The question is at which biaxial strain in the (0001) plane the density of Se (P3_221) reaches 4.89 g/cm³, within 0.01 g/cm³. I answered it with r2SCAN+D3(BJ) calculations in VASP. At the moment the only settings I can compute are -1, -0.5, 0, +0.5 and +1 %.

I started at 0 %. That gives 4.86 g/cm³. Right now the value is too low. Since stretching a crystal usually lowers its density, I moved to -1 %. The value there is 4.93 g/cm³. A linear estimate through the last two runs points to about -0.43 %. -0.5 % is the nearest setting available, and it gives 4.89 g/cm³. This is close enough to 4.89 g/cm³. The search ends after three runs.